Task: determine the strain along [110] under uniaxial stress for which the mean nearest-neighbour distance of In3Ru (P4_2/mnm) equals 2.690 Å to within 0.001 Å, using SevenNet-l3i5 calculations in SevenNet 0.13.0. The available settings are -3, -1.5, 0, +1.5 and +3 %. Runs cannot be performed anywhere else.

Run 1 at 0 %: 2.696 Å. The current result is too high. Given that stretching a crystal usually moves its atoms apart, −1.5 % is the sensible next choice, and it yields 2.690 Å. The result agrees with the target of 2.690 Å within the tolerance, so no further runs are needed.